In this example we search for a value of the thickness of a film with (110) faces. At that value, the ionisation energy of AgGaS2 (I-42d) should be 6.008 eV, give or take 0.020 eV. We use PBEsol in VASP 6.6.1 for every run. Only the following settings can be chosen for a run: 4, 6, 8 and 10 Å.

Let us start with 10 Å. The result is 5.961 eV. A result that is too low at the outermost setting leaves only one direction open. The subsequent run therefore used 8 Å, for which the value was 5.963 eV. The result got closer to the target. It still has not reached it. We go on to 4 Å and get 6.292 eV. One result is above the target and one is below. They come from 4 Å and 8 Å. So we run at 6 Å, between them, and obtain 6.015 eV. That is what we wanted. The target of 6.008 eV is reached within the tolerance, and the search ends after four runs.